### Screening crystals that contain lead for a target minimum direct gap

Which of 12 crystals that contain lead has a minimum direct gap of 4.61 eV, to within 0.10 eV? To answer this, candidates are calculated one after another with HSE06@PBE in GPAW 26.7.0. The crystal structures used in these calculations had previously been relaxed with PBEsol. For all candidates, the mean atomic mass is available in advance, as shown below.

```
candidate           mean atomic mass (u)
Cd2PbS3 (Cc)                        88.0
Li2PbO3 (Cmc2_1)                    44.8
LaNbPb2O6 (Fm-3m)                   74.2
MoPbO4 (I4_1/a)                     61.2
SnPbF4 (R-3m)                       67.0
Hf2SiPbO8 (P3m1)                    60.0
CaZrSnPbO6 (F-43m)                  55.3
HfAl2PbO6 (I-42m)                   53.6
CaPbSe2 (R-3m)                     101.3
MgPbTeSe (R3m)                     109.5
Rb2SnPbI6 (P4/mmm)                 125.8
ZnPbS2 (Pmmn)                       84.2
```

In earlier results for crystals that contain lead, the crystals with a higher mean atomic mass mostly have a smaller minimum direct gap. The search makes use of this. MoPbO4 is calculated first. Its minimum direct gap is 3.97 eV. The value is below the target. A lower mean atomic mass is therefore sought, and HfAl2PbO6 (53.6 u) is calculated next, giving 4.63 eV. This crystal therefore meets the target of 4.61 eV, and the search concludes after two runs.